**Pressure required for a target shortest interatomic distance in SnTe (rock salt)**

Calculations with PBE in the unnamed code are used to find the pressure at which SnTe (rock salt) has a shortest interatomic distance of 2.97 Å, within 0.01 Å. No settings other than -1, 0, 0.9 and 15 GPa can be used for runs.

A value of 3.21 Å results from the initial run at 0 GPa.

Because pressure usually brings the atoms closer together, and the value so far is too high, the search was moved to 15 GPa. A value of 2.97 Å was found.

The result is close enough to 2.97 Å, so the search is ended. In total, two runs were made.